The task is to find the number of layers at which SnSe2 (CdI2 type) has a band gap of 0.66 eV, to within 0.01 eV. The calculations use PBE in GPAW. All structures had been relaxed beforehand with PBE+D3(BJ). Only the settings 1, 2, 3 and 4 layers are available for runs.

The first run, at 1 layer, gives 0.81 eV. The first result, taken at an end of the range, was too high. This leaves only one direction open. Running with 2 layers gives 0.68 eV.

The direction was right, the step too short. Going further to 4 layers gives 0.58 eV. The target is bracketed by 2 layers and 4 layers. A run at 3 layers gives 0.66 eV. This meets the target of 0.66 eV within the tolerance, and the search stops.